# Search among crystals of three elements for a target band gap

HSEsol calculations in VASP 6.6.1 are run one candidate at a time to find which of 14 crystals of three elements has a band gap of 7.8 eV, within 0.3 eV. Relaxation of the structures had been done with PBEsol in advance. For every candidate, the mean atomic mass is known in advance:

| candidate | structure | mean atomic mass (u) |
|---|---|---|
| Cs2SnCl6 | Fm-3m | 66.4 |
| AlBO3 | R-3c | 17.2 |
| Ta3CuO8 | Pmmn | 61.2 |
| Ga3In2As5 | C2 | 81.3 |
| Sr2TiO4 | I4/mmm | 41.0 |
| GaInSb2 | Ima2 | 107.0 |
| HgCdSe2 | P-4m2 | 117.7 |
| ScInN2 | R3m | 46.9 |
| Pb2TeS | Pm | 143.5 |
| Ga3Sb2As | P3m1 | 87.9 |
| Mg3TeSe2 | P-3m1 | 59.7 |
| Ce3InO | Pm-3m | 110.2 |
| Li3HF2 | C2/c | 10.0 |
| Mg3ZnO4 | Cmmm | 25.3 |

In earlier results for crystals of three elements, crystals with a higher mean atomic mass mostly show a smaller band gap, and the candidates are chosen accordingly. The search begins with Ta3CuO8, which gives 1.8 eV. Since the result is too low, Li3HF2 is chosen for its lower mean atomic mass (10.0 u). It gives 7.6 eV. Here the result falls within the tolerance, identifying this crystal as the one looked for.